# A target formation energy among crystals of space group P1

This search goes through 12 crystals of space group P1 for a formation energy of -1.12 eV/atom, within 0.04 eV/atom. LDA calculations in CP2K treat one candidate at a time.

Below is the mean nearest-neighbour distance for each candidate, as found in earlier calculations.

```
candidate      mean nearest-neighbour distance (Å)
ScAlGa2In2N6                                 1.957
GaAg2BSeS3                                   2.120
GeSeS                                        2.258
Ga4In2Sb3AsP2                                2.450
Mg3ZnSi2Ge2N8                                1.836
Ge4Sn2TeSe5                                  2.680
AlGa3In2AsP5                                 2.382
Mg3Zn5Te2Se6                                 2.476
Al2GaInP4                                    2.362
SiGe                                         2.368
YScIn2N4                                     2.256
Cd2GeSnAs4                                   2.488
```

Earlier results for crystals of space group P1 suggest that a larger mean nearest-neighbour distance usually comes with a higher formation energy. The search uses this.

First: Ge4Sn2TeSe5. Result: -0.23 eV/atom. The result exceeds the target, so a crystal with a smaller mean nearest-neighbour distance follows. YScIn2N4, with 2.256 Å, gives -1.12 eV/atom. The result lies within the tolerance, so this is the crystal being sought.